The goal is the biaxial strain in the (001) plane that brings the Fermi velocity of VW2 (Fmmm) to 6.610 ×10⁵ m/s, within 0.010 ×10⁵ m/s. We calculate with LDA+SOC in FLEUR. The calculations start from structures already relaxed with PBEsol. Runs exist only at the following settings: -1.6, -0.8, 0 and +0.8 %.

A first run at +0.8 % returns 6.315 ×10⁵ m/s. A value that is too low at the outermost setting leaves only one direction open. The search therefore tries -0.8 % next and obtains 6.496 ×10⁵ m/s. A linear estimate from the last two runs puts the target near -1.81 %. We run at -1.6 %, the closest setting available, and obtain 6.613 ×10⁵ m/s. This value falls within the tolerance of the target, so the search ends here after three runs.

Here, in chronological order, are all the runs covered above.

| strain (%) | mean Fermi velocity (×10⁵ m/s) |
|---|---|
| 0.8 | 6.315 |
| -0.8 | 6.496 |
| -1.6 | 6.613 |